**Crystals of space group C2 that contain oxygen with a desired band gap**

This search identifies, among 11 crystals of space group C2 that contain oxygen, a crystal whose band gap equals 3.4 eV within 0.1 eV, calculating one candidate at a time (PBEsol, SIESTA). The calculations use structures previously relaxed with PBE. Known values of mean atomic mass for all candidates are given below.

<table>
<tr><th>candidate</th><th>mean atomic mass (u)</th></tr>
<tr><td>Zr6NbGeO16</td><td>40.37</td></tr>
<tr><td>CdSi2SnO7</td><td>36.30</td></tr>
<tr><td>Si3SnO8</td><td>27.58</td></tr>
<tr><td>ScGaSi2O7</td><td>25.71</td></tr>
<tr><td>Si2GeCO8</td><td>22.40</td></tr>
<tr><td>Zr6TiGeO16</td><td>38.49</td></tr>
<tr><td>YScSi2O7</td><td>27.46</td></tr>
<tr><td>TaNbAg2O6</td><td>58.56</td></tr>
<tr><td>Si4GeC3O16</td><td>19.87</td></tr>
<tr><td>LaScSi2O7</td><td>32.00</td></tr>
<tr><td>LuScSi2O7</td><td>35.28</td></tr>
</table>

The choice is guided by earlier results for crystals of space group C2 that contain oxygen: those with a higher mean atomic mass mostly have a smaller band gap.

First, TaNbAg2O6 is calculated: 1.5 eV.

Too low. A lower mean atomic mass is needed, so Zr6NbGeO16 (mean atomic mass 40.37 u) is calculated, giving 0.0 eV.

Contrary to the rule of thumb, Zr6NbGeO16 moved the result away from the target. The mean atomic mass alone does not decide, and the search goes on. To raise the result, the next candidate has a lower mean atomic mass: Si4GeC3O16 at 19.87 u, yielding 5.0 eV.

A straight line through the last two results puts the target at a mean atomic mass of about 26.43 u. Of the remaining candidates, ScGaSi2O7 (25.71 u) comes nearest and gives 3.9 eV.

Linear estimation suggests a mean atomic mass of about 28.36 u. Among those left, Si3SnO8 (27.58 u) is closest, with a result of 3.4 eV.

This is the crystal sought, found after five runs.